# Matching the band gap of Ga3InSe4 (P3m1) to a target value through the strain along [11-20] under uniaxial stress

For Ga3InSe4 (P3m1), the strain along [11-20] under uniaxial stress giving a band gap of 0.58 eV (within 0.01 eV) is determined by a series of PBE+rVV10L runs in VASP 6.6.1. Structures relaxed previously with PBE+D3(BJ) were used for these calculations. No settings other than -1.5, -0.75, 0, +0.75 and +1.5 % were considered in the runs.

At 0 %, the first run yields 0.50 eV.

This is too low, and the direction of the required change is not known from one run, so a second run is made at -1.5 %. It gives 0.61 eV.

The target is estimated at about -1.09 % by a straight line through the last two points. A run at -0.75 %, the nearest available setting, gives 0.56 eV.

No setting meets the target. The neighbouring settings -1.5 % and -0.75 % give results on either side of 0.58 eV, but neither lies within the tolerance. The closer of the two is -0.75 %, with 0.56 eV. Linear interpolation between them reaches the target at about -1.05 %.